The goal is a bulk modulus of 163.05 GPa, with a tolerance of 5.00 GPa. We go through 10 crystals of space group Cmmm one at a time and calculate the bulk modulus with MACE-MPA-0 in MACE.

From earlier calculations, the volume per atom of every candidate is already known:

| candidate | volume per atom (Å³) |
|---|---|
| ZnFe5 | 12.14 |
| Cr4AlGaB4 | 9.54 |
| ZrTiSi2 | 16.38 |
| YTaO4 | 13.59 |
| Zr2InCoAu | 19.19 |
| BaSr2Hf3O9 | 14.42 |
| Co5W2Mo | 12.34 |
| W3MoSi8 | 13.52 |
| CaZnO2 | 15.69 |
| Fe3Co2NiSn6 | 17.49 |

Earlier results for crystals of space group Cmmm show that those with a larger volume per atom mostly have a lower bulk modulus. This guides the choice of the next candidate.

The first candidate is Fe3Co2NiSn6, with a bulk modulus of 115.65 GPa.

Since the value is too low, the next choice is CaZnO2, with a smaller volume per atom of 15.69 Å³. The calculation returns 83.21 GPa.

The result for CaZnO2 moves away from the target, against the rule of thumb, so the volume per atom does not decide the outcome alone. The search continues. Since the value is too low, the next choice is Co5W2Mo, with a smaller volume per atom of 12.34 Å³. The calculation returns 240.04 GPa.

A straight line through the last two results puts the target at a volume per atom of about 13.98 Å³. Of the remaining candidates, YTaO4 comes nearest (13.59 Å³) and gives 170.87 GPa.

Since the value is too high, the next choice is BaSr2Hf3O9, with a larger volume per atom of 14.42 Å³. The calculation returns 162.43 GPa.

This crystal is the one the search looks for, so the search ends here.